### Picking a crystal by its maximum zone-centre phonon frequency without LO shift from crystals of space group Pmmm that contain tin

Task: among 10 crystals of space group Pmmm that contain tin, find one with a maximum zone-centre phonon frequency without LO shift of 312 cm⁻¹ ± 5 cm⁻¹. Each candidate is calculated separately with PET-OMat-S in UPET 0.3.1.

The candidates and their volumes per atom, as obtained in earlier calculations:

```
candidate,volume per atom (Å³)
Cs2Sn2Br3Cl3,38.484
Ti2ZnSn,17.478
Zn2Sn2TeSe3,25.168
CsSnI2Cl,44.078
Hg2Sn2TeSe3,27.446
Cd2Sn2TeSe3,27.061
CuAgAuSn,17.875
Mn2HgSn,18.044
Ti2SiSn,17.317
CdSnS2,22.933
```

The volume per atom serves as a guide here, since earlier results for crystals of space group Pmmm that contain tin show that a larger volume per atom mostly comes with a lower maximum zone-centre phonon frequency without LO shift. CsSnI2Cl comes first and gives 106 cm⁻¹. Too low, so next comes a crystal with a smaller volume per atom: Ti2SiSn, at 17.317 Å³. It gives 311 cm⁻¹. This crystal matches the target value 312 cm⁻¹, so the search stops after two runs.